Selecting from crystals that contain zinc by effective electron mass

Our target is an effective electron mass of 0.120 mₑ, with a tolerance of 0.007 mₑ. The candidates are 10 crystals that contain zinc. We compute their effective electron masses one by one with r2SCAN in VASP 6.6.1.

Before starting, we collect the band gap of each candidate. These results come from earlier calculations and appear in the table below.

```
candidate             band gap (eV)
Mg2Zn3Cd2HgTe8 (Cm)            1.37
MgZnGa4O8 (F-43m)              3.54
Zn6Cd6TeSe2S9 (P31m)           1.48
ZnAg2GeTe4 (I-4)               0.38
ZnIn2Te4 (I-42m)               1.07
ZnTeO4 (P2/c)                  1.45
ZrZnO3 (I4/mcm)                1.09
MgZnS2 (R3m)                   3.04
MgZn7O8 (Cm)                   1.53
ZnSnP2 (I-42d)                 1.27
```

Earlier results for crystals that contain zinc show a trend. Those with a larger band gap mostly have a larger effective electron mass. We use this to guide the choice.

1. The search begins with Zn6Cd6TeSe2S9, which gives 0.157 mₑ.
2. We are above the target. We therefore move to a smaller band gap. The candidate ZnIn2Te4 has 1.07 eV and gives 0.126 mₑ.

That is close enough to 0.120 mₑ. This crystal is our answer.